Using PBEsol in VASP, we searched for the pressure at which the minimum optical phonon frequency of Mg2Sn (antifluorite) equalled 201 cm⁻¹ within 1 cm⁻¹. Only 0, 1, 2 and 3 GPa were open to calculation, so the answer had to be chosen from among these values.

A first run was made at 1 GPa. It gave 198 cm⁻¹. The value was too low. Since one run could not tell us the direction, we tried 0 GPa next and obtained 191 cm⁻¹. The result had moved away from the target, so 2 GPa, on the opposite side, was tried next, with 205 cm⁻¹ as the result. The runs for 1 GPa and 2 GPa, neighbours among the available settings, lay on either side of 201 cm⁻¹. Both were outside the tolerance, so no setting was found. The nearer result was 198 cm⁻¹ for 1 GPa. Along a straight line between the two results, the target would have been reached at about 1.4 GPa.